## Adjustment of biaxial strain in the (110) plane to reach the required density of ZnCu2SiTe4 (I-42m)

Target: a density of 6.050 g/cm³ for ZnCu2SiTe4 (I-42m), tolerance 0.020 g/cm³. Variable: biaxial strain in the (110) plane. Calculations: PBEsol in GPAW 26.7.0. The accessible settings are limited to -3, -1.5, 0, +1.5 and +3 %.

The search starts at 0 %, which gives 5.845 g/cm³. Status: too low. Because stretching a crystal usually lowers its density, the search moves to -1.5 %, which yields 5.950 g/cm³. From a straight line through the two latest results, the target falls at roughly -2.9 %. The closest available setting is -3 %. It yields 6.051 g/cm³. The result meets the target of 6.050 g/cm³ within tolerance. The search ends after three runs.